This search looks through 9 crystals that contain strontium for a maximum zone-centre phonon frequency without LO shift of 746.5 cm⁻¹, within 10.0 cm⁻¹. I ran rigid-ion Morse calculations in LAMMPS for one candidate after another. The bulk modulus of each candidate is known from earlier calculations and is listed below.

```
candidate   structure  bulk modulus (GPa)
BaSrTiSnO6      F-43m                 160
Sr2TiGeO6       Fm-3m                 184
BaSr2Ti3O9       Cmmm                 167
Ba4SrO5          I4/m                  60
BaSrTiO4         I4mm                 107
SrCa3O4          R-3m                 107
Sr3Al2O6       I4/mmm                 120
Sr2TiSnO6       Fm-3m                 162
Sr4GeSnO8        C2/m                 121
```

To choose among the candidates, I rely on earlier results for crystals that contain strontium, which show that those with a higher bulk modulus mostly have a higher maximum zone-centre phonon frequency without LO shift.

1. My first calculation was for BaSrTiSnO6. It gave 832.7 cm⁻¹.
2. To bring the value down, I picked Sr4GeSnO8, with a lower bulk modulus (121 GPa), and got 878.0 cm⁻¹.
3. For Sr4GeSnO8 the value moved the wrong way, so the bulk modulus is only a rough guide. The search continued. Since the value exceeds the target, I took BaSrTiO4, whose bulk modulus is lower at 107 GPa. The result was 656.0 cm⁻¹.
4. Since the value falls short of the target, I took Sr3Al2O6, whose bulk modulus is higher at 120 GPa. The result was 746.2 cm⁻¹.

That matches the target of 746.5 cm⁻¹ within the tolerance, so this is the crystal I was after.